We look among 11 crystals that contain tantalum for one whose formation energy is −1.042 eV/atom, to within 0.100 eV/atom. Each candidate is calculated separately with SevenNet-l3i5 in SevenNet 0.13.0. Earlier calculations give the mean nearest-neighbour distance for each candidate, as follows.

| candidate | mean nearest-neighbour distance (Å) |
|---|---|
| TaMoN (P3m1) | 2.136 |
| TaNbC2 (P-3m1) | 2.283 |
| TaNbNi6 (Pmm2) | 2.531 |
| LaScTa2O8 (P2) | 1.992 |
| Ta3NbAl4 (I4/mmm) | 2.864 |
| Ta4Si7Ge (Imm2) | 2.664 |
| TaNb2VP4 (Cm) | 2.469 |
| Ba2ScTaO6 (Pmm2) | 2.173 |
| TiTaWSi6 (P2) | 2.548 |
| TaV2N3 (P-3m1) | 2.085 |
| Ta2Ni (I4/mcm) | 2.572 |

Earlier results on crystals that contain tantalum link the two properties. Where the mean nearest-neighbour distance is larger, the formation energy is mostly higher as well, and this guides which candidate to try. Starting with LaScTa2O8, we get a formation energy of −3.180 eV/atom. Too low. So next a crystal with a larger mean nearest-neighbour distance: TaNbNi6, whose mean nearest-neighbour distance is 2.531 Å. It gives −0.347 eV/atom. Join the last two results with a straight line and the target falls at a mean nearest-neighbour distance near 2.399 Å. We take TaNb2VP4, with 2.469 Å, and get −0.922 eV/atom. Too high, so we go to a smaller mean nearest-neighbour distance: TaNbC2 (2.283 Å), which gives −0.219 eV/atom. TaNbC2 went the wrong way, against the rule of thumb. The mean nearest-neighbour distance does not decide everything. We continue. Since that is too high, we pick a crystal with a smaller mean nearest-neighbour distance, namely TaV2N3 at 2.085 Å. It gives −0.990 eV/atom. So this is the crystal we were looking for.